Using r2SCAN+D3(BJ) in the unnamed code, I searched for the pressure that brings the density of W2Te3Se (P-3m1) to 10.3 g/cm³, within 0.1 g/cm³. The available settings are 0, 1, 2 and 4 GPa. No runs are possible between or beyond these values.

At 0 GPa, the first run gave 9.5 g/cm³. The current value is too low. Pressure raises the density, so I chose 1 GPa as the next setting. It gave 9.7 g/cm³. A linear estimate from the last two runs points to about 4.0 GPa. I used 4 GPa, the closest available setting, and it gave 10.2 g/cm³. Since this lies within the tolerance, no further runs were needed. The search took three runs in total.